Search among crystals that contain boron for a given shear modulus

The question is which of 11 crystals that contain boron has a shear modulus of 49.18 GPa, within 6.00 GPa. The shear modulus is calculated with PET-OMat-S in UPET, one candidate after the other. The following table gives the known formation energy of the candidates. All values are from earlier calculations.

<table>
<tr><th>candidate</th><th>structure</th><th>formation energy (eV/atom)</th></tr>
<tr><td>InBP2</td><td>R3m</td><td>0.1384</td></tr>
<tr><td>MgAl3B8</td><td>C2/m</td><td>-0.0738</td></tr>
<tr><td>GaB4PN4</td><td>R3m</td><td>-0.4875</td></tr>
<tr><td>AlAuIr3B7</td><td>Pm</td><td>0.0676</td></tr>
<tr><td>Al2In3BSb3P3</td><td>P31m</td><td>-0.1163</td></tr>
<tr><td>YInB2N4</td><td>Cm</td><td>-0.4866</td></tr>
<tr><td>Sc6TlSnB2</td><td>Fm-3m</td><td>-0.4898</td></tr>
<tr><td>Al2BSbAs2</td><td>P3m1</td><td>0.0826</td></tr>
<tr><td>AlGa2BN4</td><td>P-42m</td><td>-0.7305</td></tr>
<tr><td>TiCrMo2B4</td><td>Amm2</td><td>-0.6334</td></tr>
<tr><td>YPt3B</td><td>R-3m</td><td>-0.7731</td></tr>
</table>

For crystals that contain boron, earlier results link the two properties. Those with a higher formation energy mostly have a lower shear modulus. The next candidate is chosen on this basis.

First we calculate MgAl3B8. The shear modulus is 118.47 GPa.

Too high. We pick a candidate with a higher formation energy, InBP2 (0.1384 eV/atom). The result is 44.03 GPa.

This crystal is the match. The search took two runs.